I searched 10 crystals with the bcc structure for a density of states near the Fermi level of 0.449 states/eV per atom, with a tolerance of 0.060 states/eV per atom, calculating one candidate at a time with PW91 in GPAW 26.7.0. From earlier calculations I already had the volume per atom of each candidate:

```
candidate	volume per atom (Å³)
Cd	23.2
Mo	15.8
Ni	11.0
Ru	14.2
Fe	11.5
Ag	17.9
Ta	18.3
Nb	18.0
W	16.1
V	13.5
```

For crystals with the bcc structure, earlier results show that those with a larger volume per atom mostly have a lower density of states near the Fermi level, so I used that to guide the choice. The first candidate is Ni, and its density of states near the Fermi level comes out as 1.645 states/eV per atom. With the value too high, the next candidate is Ag, with a larger volume per atom (17.9 Å³). It yields 0.287 states/eV per atom. To bring the value up, W is chosen for its smaller volume per atom (16.1 Å³). Result: 0.456 states/eV per atom. So this crystal is the answer, after three runs.